# Selection by maximum zone-centre phonon frequency without LO shift from crystals that contain iron

For 11 crystals that contain iron I look for a maximum zone-centre phonon frequency without LO shift of 304.7 cm⁻¹, allowing 5.0 cm⁻¹. The maximum zone-centre phonon frequency without LO shift is calculated in UPET with PET-OMat-S, one candidate after another. For each candidate, the table gives its mean nearest-neighbour distance from earlier calculations.

<table>
<tr><th>candidate</th><th>structure</th><th>mean nearest-neighbour distance (Å)</th></tr>
<tr><td>AlFePtRh</td><td>Pmmm</td><td>2.64</td></tr>
<tr><td>CrFeO3</td><td>R32</td><td>2.00</td></tr>
<tr><td>Fe3CoAu2</td><td>P3m1</td><td>2.55</td></tr>
<tr><td>Fe4Ni3</td><td>R-3m</td><td>2.50</td></tr>
<tr><td>Al3GaFeNi3</td><td>P4mm</td><td>2.49</td></tr>
<tr><td>CrFeCo4Ge2</td><td>R-3m</td><td>2.47</td></tr>
<tr><td>Fe3CoNiPd</td><td>Cm</td><td>2.51</td></tr>
<tr><td>Zn2Fe3Ni5</td><td>P4/mmm</td><td>2.51</td></tr>
<tr><td>FeNiIr2</td><td>P-6m2</td><td>2.56</td></tr>
<tr><td>FeAu7</td><td>Im-3m</td><td>2.83</td></tr>
<tr><td>AlFe4Pd2Bi</td><td>R3m</td><td>2.54</td></tr>
</table>

For crystals that contain iron, earlier results show that a lower maximum zone-centre phonon frequency without LO shift mostly comes with a larger mean nearest-neighbour distance. This guides my choice among the candidates. For Al3GaFeNi3, the first candidate, the result is 357.9 cm⁻¹. Since the result lies above the target, I choose a candidate with a larger mean nearest-neighbour distance. It is FeNiIr2 (2.56 Å), and the result is 309.1 cm⁻¹. The search is complete after two runs, since this is the crystal sought.